Among 13 crystals of three elements, the aim is to find one with an effective electron mass of 0.16 mₑ, within 0.03 mₑ, calculating one candidate at a time with PBEsol+D3 in GPAW. Relaxed structures were taken from a prior step with PBE+D3(BJ). Earlier calculations give the minimum direct gap of each candidate, as listed below.

| candidate | structure | minimum direct gap (eV) |
|---|---|---|
| As4P3Cl3 | Pc | 0.682 |
| GaInS2 | R3m | 0.837 |
| AlBN2 | P-3m1 | 2.136 |
| SnPbI4 | P2/m | 1.780 |
| ZnI2O6 | P3 | 2.863 |
| Al2SeS | P-6m2 | 2.241 |
| As5P3O12 | P1 | 3.071 |
| LiAuI4 | P2_1/c | 0.499 |
| In2SeS | P-6m2 | 0.343 |
| Al8Se5S3 | P3m1 | 2.136 |
| InBiSe3 | P2_1/m | 0.392 |
| BiSbI6 | R3 | 2.101 |
| Al4Se3S | P3m1 | 2.077 |

Earlier results for crystals of three elements show that those with a larger minimum direct gap mostly have a larger effective electron mass. This guides the choice among the candidates.

For SnPbI4, the first candidate, the effective electron mass comes out as 0.30 mₑ. Too high a result points to a smaller minimum direct gap, and GaInS2, at 0.837 eV, is calculated next, yielding 0.15 mₑ. The tolerance is satisfied, which identifies this crystal as the one the search was looking for.